Matching a wanted Young's modulus within crystals that contain tellurium

Which of 16 crystals that contain tellurium has a Young's modulus of 61 GPa, within 2 GPa? Candidates are calculated one at a time, using Stillinger-Weber in LAMMPS.

The volume per atom of every candidate is known from earlier calculations. It is listed below.

<table>
<tr><th>candidate</th><th>volume per atom (Å³)</th></tr>
<tr><td>Cd6TeSeS4 (P3m1)</td><td>26.66</td></tr>
<tr><td>Zn4HgTeSe4 (Imm2)</td><td>24.96</td></tr>
<tr><td>HgCdTe2 (P-4m2)</td><td>33.84</td></tr>
<tr><td>Hg5Te2Se3 (R3m)</td><td>30.28</td></tr>
<tr><td>Cd5Hg3Te6SeS (P1)</td><td>31.82</td></tr>
<tr><td>ZnCd3Te2Se2 (Pm)</td><td>29.35</td></tr>
<tr><td>Zn8TeSe3S4 (Pm)</td><td>22.16</td></tr>
<tr><td>Zn3CdTe4 (P-43m)</td><td>29.68</td></tr>
<tr><td>Cd5Te4Se (I-4m2)</td><td>32.66</td></tr>
<tr><td>Zn6TeSe5 (R3)</td><td>23.81</td></tr>
<tr><td>Zn5TeS4 (I-4m2)</td><td>21.68</td></tr>
<tr><td>Zn3CdTe3Se (Pmm2)</td><td>28.18</td></tr>
<tr><td>Zn3Te2Se (C222)</td><td>26.46</td></tr>
<tr><td>ZnCd2TeSeS (Pmm2)</td><td>26.87</td></tr>
<tr><td>Zn4HgTe5 (I-4)</td><td>29.36</td></tr>
<tr><td>Zn2Cd3TeS4 (I-4m2)</td><td>24.21</td></tr>
</table>

Among crystals that contain tellurium, a larger volume per atom mostly goes with a lower Young's modulus. Earlier results show this. The choice of candidate follows it.

1. Zn4HgTeSe4 is calculated first. It gives 72 GPa.
2. Too high. ZnCd2TeSeS, with a larger volume per atom of 26.87 Å³, comes next. It yields 77 GPa.
3. ZnCd2TeSeS breaks the rule of thumb. Its result lies further from the target. So the volume per atom is not all that counts. Since the value lies above the target, we take Hg5Te2Se3, whose volume per atom is larger at 30.28 Å³. Its result is 44 GPa.
4. The linear estimate calls for a volume per atom near 28.52 Å³. The closest remaining candidate is Zn3CdTe3Se, with 28.18 Å³. The result is 61 GPa.

This is the crystal sought. The search ends after four runs.